# A target shear modulus among crystals that contain arsenic

Among 12 crystals that contain arsenic, we look for one with a shear modulus of 21 GPa, to within 1 GPa. Each candidate is calculated in turn with MACE-MPA-0, using MACE 0.3.16.

Earlier calculations give the mean nearest-neighbour distance of each candidate, as listed below.

| candidate | mean nearest-neighbour distance (Å) |
|---|---|
| Al4SbAsP2 (R3m) | 2.43 |
| AlIn2As2P (P3m1) | 2.53 |
| Zn3AsP (Pmm2) | 2.50 |
| In4SbAsP2 (Cm) | 2.63 |
| Sr6Li2SbAsO12 (R-3) | 2.12 |
| Al8Sb4AsP3 (R3m) | 2.46 |
| Fe3As (Cu3Au type) | 2.58 |
| In2AsO5 (P-1) | 1.89 |
| Al2Ga2AsN3 (R3m) | 2.02 |
| Sr2Pd4SbAs2P (P4mm) | 2.70 |
| Al2Ga3As2N3 (R3m) | 2.08 |
| Mo2AsN (Pmm2) | 2.33 |

Among crystals that contain arsenic, a larger mean nearest-neighbour distance has mostly gone with a lower shear modulus in earlier results. We use this to decide which candidate to try.

First we calculate Al8Sb4AsP3 and obtain 29 GPa. We are above the target, so we move to a larger mean nearest-neighbour distance and take In4SbAsP2 (2.63 Å). The result is 21 GPa. That matches the target of 21 GPa, so this crystal is the one sought.